## Picking out one of the crystals of space group P6_3mc that contain selenium by its elastic constant C11

Our goal is an elastic constant C11 of 77.1 GPa, within 3.0 GPa, among 8 crystals of space group P6_3mc that contain selenium. We compute the elastic constant C11 of one candidate after another with rev-vdW-DF2 in VASP.

Earlier calculations give the volume per atom of each candidate:

| candidate | volume per atom (Å³) |
|---|---|
| In2TeSe | 33.18 |
| PbSe | 31.96 |
| MoTeSe | 22.76 |
| GeSe | 24.04 |
| Al2TeSe | 28.23 |
| Ga2TeSe | 27.89 |
| NbTeSe | 24.52 |
| SnSe | 29.11 |

For crystals of space group P6_3mc that contain selenium, earlier results link a larger volume per atom to a lower elastic constant C11 in most cases. We let this steer the search.

1. Our first choice, PbSe, yields 50.0 GPa.
2. Too low. A smaller volume per atom should help, so we try SnSe (29.11 Å³) and get 66.8 GPa.
3. Joining the last two results with a straight line, we expect the target near a volume per atom of 27.36 Å³. The nearest candidate left is Ga2TeSe, with 27.89 Å³. It yields 76.0 GPa.

The result lies within the tolerance of the target, which makes this the crystal we seek.